### The minimum direct gap of crystals that contain germanium: a search for a wanted value

Among 13 crystals that contain germanium, we look for one whose minimum direct gap is 1.40 eV, to within 0.04 eV. Each candidate is calculated separately with SCAN, using VASP 6.6.1. We take the crystal structures as relaxed earlier with rev-vdW-DF2.

We already know the mean atomic mass of each crystal, and the table gives these values.

| candidate | structure | mean atomic mass (u) |
|---|---|---|
| GeSnS2 | Pmc2_1 | 63.9 |
| MgGeTeSe | P-6m2 | 75.9 |
| ZnGeSn2O4 | Cm | 54.9 |
| Ge2SbAsTe5 | P3m1 | 108.9 |
| Ge2BiSbTe5 | P3m1 | 123.8 |
| GePbO2 | Cmc2_1 | 78.0 |
| MgGeO2 | P4mm | 32.2 |
| GeSnS2 | P2_1/m | 63.9 |
| GeBiSbS4 | R3m | 75.9 |
| GaGe2BiSe5 | P3m1 | 91.0 |
| Ge2As2Te4S | R3m | 93.1 |
| GeSb2Te3Se | R3m | 111.1 |
| Ge2SeS | Pmc2_1 | 64.1 |

Earlier results for crystals that contain germanium show that those with a higher mean atomic mass mostly have a smaller minimum direct gap. We use this to guide the choice of candidates.

Our starting candidate is Ge2SbAsTe5. Its minimum direct gap turns out to be 0.19 eV. That lies below the target, so we look for a lower mean atomic mass. The choice is ZnGeSn2O4, whose mean atomic mass is 54.9 u, and the result is 1.40 eV. That matches the target of 1.40 eV, so this is the crystal we wanted, and the search is complete after two runs.